The biaxial strain in the (100) plane at which the minimum direct gap of Mg3AsP (Cmme) equals 1.798 eV, to within 0.020 eV, is found by calculations in GPAW 26.7.0 with GLLB-SC. The structures used here are those relaxed with PBE. Only the following settings are available for calculation: -3, -2, -1 and 0 %.

First run: 0 %, result 1.695 eV. The first run used a setting at one end of the range, and its value was too low. Only settings on one side remain, so the next run uses −1 %. It gives 1.805 eV. The result lies within the tolerance, and the search stops here, after two runs.